Question: for which biaxial strain in the (10-10) plane is the volume per atom of ScInS2 (P6_3/mmc) equal to 22.28 Å³, within 0.03 Å³? I settle it with calculations at the r2SCAN+rVV10+SOC level in the unnamed plane-wave code. Only the following settings can be computed: -1, -0.5, 0, +0.5 and +1 %.

At -1 % I obtain 21.81 Å³.
0 % is the next setting I try, because the value is too low and stretching a crystal usually gives it more volume. It yields 22.12 Å³.
A straight line through the last two runs reaches the target at about +0.52 %. The nearest available setting is +0.5 %, which gives 22.27 Å³.
That is close enough to the target of 22.28 Å³, and I stop.